**A target minimum direct gap among crystals of space group P-4m2**

Which of 12 crystals of space group P-4m2 has a minimum direct gap of 3.07 eV, within 0.10 eV, is determined by calculating the minimum direct gap for one candidate at a time with PW91 in FLEUR. Structural relaxation had been carried out separately, with PBEsol, prior to these calculations.

For every candidate, the mean atomic mass is available in advance, as listed here.

\begin{tabular}{lr}
\hline
candidate & mean atomic mass (u) \\
\hline
SnSiO4 & 35.13 \\
Bi2SeCl2O & 97.31 \\
HfTiO4 & 48.39 \\
B2SbAs & 54.58 \\
ZnBeS2 & 34.63 \\
Mg2SeS & 39.91 \\
AlBAs2 & 46.91 \\
AlBN2 & 16.45 \\
ZrHfS4 & 66.33 \\
Si7Sn & 39.41 \\
Zn2TeSe & 84.33 \\
GaAlN2 & 31.18 \\
\hline
\end{tabular}

For crystals of space group P-4m2, earlier results indicate that the minimum direct gap is mostly smaller where the mean atomic mass is higher. Candidates are chosen accordingly.

1. A value of 0.91 eV is calculated for the first candidate, B2SbAs.
2. With the result too low, AlBN2 is calculated next, as its mean atomic mass of 16.45 u is lower. The value obtained is 3.10 eV.

This result is close enough to 3.07 eV, and the crystal is taken as the one sought. In total, two runs were made.